Task: set the biaxial strain in the (001) plane so that the minimum direct gap of AlSb (zinc blende) is 1.862 eV, within 0.020 eV. Method: r2SCAN. Program: VASP 6.6.1. Runs are possible only at 0, +1, +2 and +3 %.

The first run, at 0 %, gives 2.005 eV.

Run 1 was at an end of the available range. The value was too high. The search continues on the one remaining side. Setting +1 % gives 1.850 eV.

The result is close enough to the target. No further run is needed.